We look for the biaxial strain in the (10-10) plane at which CoNiSi4 (R-3m) has a mean nearest-neighbour distance of 2.3103 Å. A deviation of up to 0.0005 Å is accepted. The calculations use SevenNet-l3i5 in SevenNet. We can run calculations at the following settings only: -1, -0.5, 0, +0.5 and +1 %.

The search starts at 0 %. The result is 2.3074 Å. The last value was too low. It is known that stretching a crystal usually moves its atoms apart. We therefore try +0.5 %. With this setting the result is 2.3088 Å. By a linear estimate, the target lies at about +1.04 %. We take the nearest available setting, +1 %. The result is 2.3104 Å. That meets the target of 2.3103 Å. No further runs are needed.